We look for the strain along [111] under uniaxial stress at which MnGaNi2 (Heusler) has a transverse strain of -0.32 %, within 0.03 %, and run PBEsol calculations in the unnamed plane-wave code to find it. A run is possible at -1.5, -0.75, +0.75 and +1.5 %, and at no setting in between or beyond.

We start at -0.75 % and obtain 0.16 %. The value so far is too high. Since a crystal that is stretched in one direction usually shrinks across it, the search moves to +1.5 %, which gives -0.33 %. This lies within the tolerance, so the search stops.